**Finding the biaxial strain in the (001) plane that gives Si2Ge3Sn (I-4m2) the wanted density**

The question for Si2Ge3Sn (I-4m2) is at which biaxial strain in the (001) plane its density reaches 4.694 g/cm³, within 0.008 g/cm³. I am answering it with LDA calculations in CP2K. I have set up calculations at 0, +1, +2 and +3 % only. Settings between these values are not possible.

My first calculation was at 0 %. The result is 4.809 g/cm³.

The value so far was too high. Since stretching a crystal usually lowers its density, I moved to +2 %, on the side this points to, and obtained 4.695 g/cm³.

Since this is within the tolerance, no further runs were needed.